Here I looked for the biaxial strain in the (0001) plane that gives Ta2Nb2VN5 (P-6m2) a volume per atom of 10.16 Å³, allowing a deviation of 0.05 Å³. All runs used r2SCAN in VASP. One thing to be aware of is that the setting cannot be varied freely. Runs are possible at -3, -1.5, 0, +1.5 and +3 % and at no other values.

Starting at 0 %, the value is 10.43 Å³.

The current result is too high, and stretching a crystal usually gives it more volume. Putting those two together, the next setting to try was -3 %. It gave 9.92 Å³.

If the value changed linearly, the target would be reached near -1.6 %. So the next run is at -1.5 %, the nearest setting available, giving 10.17 Å³.

This result is within the tolerance, which ends the search.